The problem is to find the biaxial strain in the (11-20) plane at which the volume per atom of ZnS (P6_3mc) reaches 19.885 Å³, within 0.040 Å³. Calculations with r2SCAN in the unnamed code are used to answer it. The search is restricted to the settings at which runs can be performed, namely -0.8, 0, +0.8 and +1.6 %.

Starting at -0.8 %, we obtain 19.388 Å³. As the value found so far is too low and stretching a crystal usually gives it more volume, the search continues with 0 %. The result at this setting is 19.570 Å³. A straight line through the last two runs reaches the target at about +1.38 %. The nearest available setting is +1.6 %, which gives 19.957 Å³. The target lies between the results at 0 % and +1.6 %. We therefore try +0.8 %, which lies between them, and obtain 19.760 Å³. Between the neighbouring settings +0.8 % and +1.6 % the result passes through the target value 19.885 Å³, but neither setting brings it within the tolerance. The best available choice is +1.6 %, which gives 19.957 Å³. A linear estimate between the two results places the target near +1.31 %.

The following table gathers the runs just described, arranged in the order in which they were performed.

\begin{tabular}{lr}
\hline
strain (\%) & volume per atom (Å³) \\
\hline
-0.8 & 19.388 \\
0 & 19.570 \\
1.6 & 19.957 \\
0.8 & 19.760 \\
\hline
\end{tabular}